The aim here is to find the pressure at which the band gap of Al2GaBN4 (Pmm2) equals 1.973 eV to within 0.006 eV. The calculations use optB88-vdW as implemented in SIESTA 5.4.2. All calculations start from structures relaxed beforehand with rev-vdW-DF2. Calculations are available only at 0, 2, 4 and 8 GPa.

The initial run is made at 4 GPa and gives 1.940 eV.

The result lies below the target. To find out which way to move, a second run is made at 0 GPa, giving 2.028 eV.

From a linear estimate through the last two points, the target lies at about 2.5 GPa. The next run therefore uses 2 GPa and gives 1.972 eV.

The result is close enough to 1.973 eV to lie within the tolerance, so the search stops here.

All runs described in this section are collected in the following table, in the order in which they were performed.

```
pressure (GPa)  band gap (eV)
4                       1.940
0                       2.028
2                       1.972
```